This search asks at which biaxial strain in the (111) plane the maximum zone-centre phonon frequency without LO shift of BaB6 (Pm-3m) reaches 1097.3 cm⁻¹, within 10.0 cm⁻¹. revPBE+D3(BJ) calculations in CP2K answer it. For this question, the data set offers runs at -1.5, 0, +1.5 and +3 % and nowhere else.

The first run, at +1.5 %, gives 1123.7 cm⁻¹. The value lies above the target. A single run cannot tell the direction, so we try 0 % next and obtain 1162.3 cm⁻¹. A linear estimate from the last two runs puts the target near +2.5 %. We run at +3 %, the closest setting available, and obtain 1075.5 cm⁻¹. The search ends without a match. The target of 1097.3 cm⁻¹ lies between the results for the neighbouring settings +1.5 % and +3 %, yet both miss the tolerance. Of the two, +3 % comes closest with 1075.5 cm⁻¹. Linear interpolation puts the target at roughly +2.3 %.